## Ba2Bi2O5 (P2_1/c) and the pressure needed for a target mean nearest-neighbour distance

At which pressure does the mean nearest-neighbour distance of Ba2Bi2O5 (P2_1/c) reach 2.2122 Å, within 0.0008 Å? Calculations with r2SCAN in VASP 6.6.1 answer this. Only the settings 0, 1.5, 3 and 4.5 GPa are available for calculation.

The search opens at 4.5 GPa with a result of 2.1954 Å.

The value so far is too low. Since pressure usually brings the atoms closer together, the next run moves to 3 GPa, which gives 2.1998 Å.

A straight line through the last two runs reaches the target at about -1.2 GPa. The nearest available setting is 0 GPa, and it gives 2.2123 Å.

That is within the tolerance, so the search stops here.